### Target volume per atom of SiGe3Sn4 (Cm): determination of the biaxial strain in the (001) plane

Target: a volume per atom of 30.1 Å³ for SiGe3Sn4 (Cm), within 0.1 Å³, set by biaxial strain in the (001) plane. Runs use PW91 in VASP. Settings other than -3, -1.5, 0, +1.5 and +3 % are not available.

Starting at 0 % gives 29.6 Å³. The value so far is too low. Since stretching a crystal usually gives it more volume, the next setting is +3 %, which gives 30.8 Å³.

A linear estimate from the last two runs puts the target near +1.3 %. The closest setting available is +1.5 %, which gives 30.2 Å³. The target 30.1 Å³ is met within the tolerance, which ends the search after three runs.